Which of 14 crystals of space group Pmc2_1 has a mean nearest-neighbour distance of 2.534 Å, within 0.020 Å, is examined here with PBEsol in VASP, the mean nearest-neighbour distance being calculated for one candidate at a time.

Known values of the mean atomic mass for the candidates are collected in the following table.

| candidate | mean atomic mass (u) |
|---|---|
| FeCoB2 | 34.10 |
| Co4GeSn | 71.18 |
| AlGaPN | 35.42 |
| PtIrSi2 | 110.87 |
| ZnBeS2 | 34.63 |
| HfTiBC | 62.29 |
| NiIrSiGe | 87.91 |
| Sn2TeSe | 111.00 |
| LiHSe | 28.97 |
| TiPtGe2 | 97.05 |
| Pt4Si3Ge | 117.15 |
| TaPt2Si3 | 109.23 |
| MnFeB2 | 33.10 |
| InAgSnO4 | 57.91 |

The choice of candidates was guided by earlier results for crystals of space group Pmc2_1, according to which those with a higher mean atomic mass mostly show a larger mean nearest-neighbour distance.

The search is begun with Co4GeSn, giving 2.413 Å. The result lies below the target. Accordingly, TiPtGe2, whose mean atomic mass of 97.05 u is higher, is calculated next and gives 2.546 Å. The target of 2.534 Å is reached within the tolerance, and the search was completed after two runs with this crystal.